Among 12 crystals that contain tin, we seek one whose minimum direct gap is 3.26 eV, to within 0.10 eV. Each candidate is calculated in turn with optB88-vdW, using VASP. Before these calculations, the structures were relaxed with a different method, rev-vdW-DF2. The mean atomic mass of each candidate is already known and is listed below.

```
candidate    structure  mean atomic mass (u)
Sn2SeS          Pmn2_1                 87.11
CdSnF4            R-3m                 51.19
SnBiSbTe4          R3m                137.12
Ge3SnBr8         P-6m2                 81.32
GeSnPb2S4           Pm                 91.75
CdSnCl4           C2/m                 62.15
GeSnSe2         Pmc2_1                 87.32
Ge3SnTe2Se2         Pm                 93.72
CdSnBr4           C2/m                 91.79
SnSe              Pnma                 98.84
SnPb3Te2Se2         Pm                144.18
CdSnI4            C2/m                123.12
```

Since earlier results for crystals that contain tin show that a higher mean atomic mass mostly accompanies a smaller minimum direct gap, we let the mean atomic mass guide the choice.

1. The first calculation, for SnSe, yields a minimum direct gap of 0.79 eV.
2. As the result is too low, we proceed to CdSnF4, whose mean atomic mass of 51.19 u is lower. The calculation gives 3.28 eV.

The value is within the tolerance of the target, and this crystal is the one sought.